### SnO2 (rutile): maximum zone-centre phonon frequency without LO shift controlled by biaxial strain in the (110) plane

At which biaxial strain in the (110) plane does SnO2 (rutile) attain a maximum zone-centre phonon frequency without LO shift of 764.3 cm⁻¹, to within 4.0 cm⁻¹? This was determined from AM05 calculations performed with VASP. Calculations are available only at the following settings: -2, -1, 0, +1 and +2 %.

The first setting, 0 %, gives a value of 743.4 cm⁻¹. The result is too low. Because one run does not reveal the trend, a further calculation at −2 % was carried out, giving 788.0 cm⁻¹. From a linear estimate based on the last two runs, the target should be reached near −0.9 %. The run at −1 %, the nearest available setting, gives 763.7 cm⁻¹. With the target of 764.3 cm⁻¹ reproduced within the tolerance, the search is complete.

The calculations described above are listed in the following table in the order in which they were performed.

\begin{tabular}{lr}
\hline
strain (\%) & max. phonon at Γ, no LO shift (cm⁻¹) \\
\hline
0 & 743.4 \\
-2 & 788.0 \\
-1 & 763.7 \\
\hline
\end{tabular}